Calculations with PBE in CP2K 2026.2 are used to determine the strain along [110] under uniaxial stress at which ZrTiPb2O6 (P4mm) has a minimum direct gap of 2.669 eV, to within 0.020 eV. It should be kept in mind that the calculations were restricted to -3, -2, -1 and 0 %.

A first calculation at -3 % gives a value of 2.782 eV.
A value that is too high at the very end of the range leaves only one direction open. The search accordingly moves to -1 %, where the result is 2.528 eV.
From a linear estimate based on the last two runs, the target should lie near -2.1 %. A run at the nearest available setting, -2 %, gives 2.678 eV.
That result is close enough to the target, so no further runs are needed. In total the search took three runs.